Finding the biaxial strain in the (0001) plane that gives NaN3 (R-3m) a chosen strain normal to the plane

The aim is to find the biaxial strain in the (0001) plane at which the strain normal to the plane of NaN3 (R-3m) reaches -0.4 %, within 0.1 %. Calculations with PET-OMAD-S in UPET 0.3.1 answer this. The search is restricted to -1.6, -0.8, +0.8 and +1.6 %, since runs are possible at these settings alone.

The first run, at -1.6 %, gives 0.7 %. It is known that a crystal that is stretched in a plane usually gets thinner across it. With the current value too high, this fixes the side on which the next setting lies. The run at -0.8 % gave 0.4 %. A linear estimate from the last two results points to about +1.33 %. The run at +1.6 %, the closest available setting, gives -0.8 %. Following a straight line through the two latest results, the target should lie near +0.80 %. The run is made at +0.8 % and yields -0.4 %. This result lies within the tolerance, so the search ends here.